Which of 14 crystals of two elements has a longitudinal speed of sound of 6.660 km/s, within 0.200 km/s? We calculate the longitudinal speed of sound for one candidate at a time, with PBE in VASP.

Past calculations have worked out the volume per atom for each of these crystals. The table below collects them.

\begin{tabular}{lrr}
\hline
candidate & structure & volume per atom (Å³) \\
\hline
Al3Rh & Cu3Au type & 14.54 \\
ZrAl3 & Cu3Au type & 17.28 \\
Ba2Te3 & I4\_1md & 39.82 \\
Mo3Si & Pm-3n & 14.77 \\
HfCo & CsCl type & 15.80 \\
TaC & rock salt & 11.23 \\
HgSe & wurtzite & 30.87 \\
Ta3Sb & Pm-3n & 18.60 \\
AlAg3 & Cu3Au type & 17.14 \\
Ni2Pd & CdI2 type & 12.59 \\
Ni3Ir & Cu3Au type & 11.81 \\
LaAg & CsCl type & 28.12 \\
TbN & rock salt & 14.78 \\
RbCl & CsCl type & 32.00 \\
\hline
\end{tabular}

Among crystals of two elements, a larger volume per atom mostly goes with a lower longitudinal speed of sound, according to earlier results. The search uses this to pick the next candidate. The first candidate is LaAg. Its longitudinal speed of sound comes out at 3.075 km/s. The result is below the target. We turn to a crystal with a smaller volume per atom: TaC, at 11.23 Å³. Its result is 6.565 km/s. So the search has found its crystal. It took two runs.